There are 9 crystals of space group P6_3/mmc to choose from. We want one with a density of 7.95 g/cm³, give or take 0.50 g/cm³. Each candidate is calculated in turn with RPBE in VASP 6.6.1. The mean atomic mass of every candidate is already known. The table lists it.

```json
[
  {"candidate": "Rh", "mean atomic mass (u)": 103},
  {"candidate": "Ag", "mean atomic mass (u)": 108},
  {"candidate": "Y", "mean atomic mass (u)": 89},
  {"candidate": "Mn", "mean atomic mass (u)": 55},
  {"candidate": "La", "mean atomic mass (u)": 139},
  {"candidate": "Os", "mean atomic mass (u)": 190},
  {"candidate": "P", "mean atomic mass (u)": 31},
  {"candidate": "Re2C", "mean atomic mass (u)": 128},
  {"candidate": "Cu", "mean atomic mass (u)": 64}
]
```

Earlier results for crystals of space group P6_3/mmc show a pattern. Those with a higher mean atomic mass mostly have a higher density. This guides the choice of the next candidate.

We start with P. The result is 3.46 g/cm³. To bring the value up, we need a higher mean atomic mass. Cu has 64 u and gives 8.46 g/cm³. A straight line through the last two results puts the target at a mean atomic mass of about 61 u. Of the crystals left, Mn comes closest, at 55 u. It gives 8.20 g/cm³. The result is within the tolerance of the target value. This crystal is the answer.